To find which of 11 crystals that contain niobium has a maximum zone-centre phonon frequency without LO shift of 670.72 cm⁻¹ within 20.00 cm⁻¹, I calculated the candidates one by one using Quantum ESPRESSO at the PBEsol level.

The mean atomic mass of each candidate is already known and is listed below.

\begin{tabular}{lrr}
\hline
candidate & structure & mean atomic mass (u) \\
\hline
NbPtRu2 & Heusler & 123 \\
ZrNbSi & P3m1 & 71 \\
NbSbO4 & Cmmm & 46 \\
TiNbAl2 & I4/mmm & 49 \\
TaNbNi2 & P4/mmm & 98 \\
NaNbO2 & P6\_3/mmc & 37 \\
LiNbS3 & P4mm & 39 \\
NbRuAs & half-Heusler & 90 \\
YNbO4 & P2\_1 & 41 \\
SrNb2O6 & P4/mmm & 41 \\
NaNbO3 & R3c & 33 \\
\hline
\end{tabular}

The choice was guided by earlier results for crystals that contain niobium, in which a higher mean atomic mass mostly came with a lower maximum zone-centre phonon frequency without LO shift.

A first calculation for NaNbO3 gave 905.21 cm⁻¹. With the result too high, a higher mean atomic mass was called for, and TiNbAl2 (49 u) came next, giving 316.54 cm⁻¹. I estimated the required mean atomic mass at about 39 u with a straight line through the last two points. LiNbS3, at 39 u, was the closest match left and gave 515.16 cm⁻¹. To bring the value up, I chose NaNbO2, whose mean atomic mass is lower at 37 u. Its result was 688.03 cm⁻¹. This crystal is the one that was sought, and the search ended after four runs.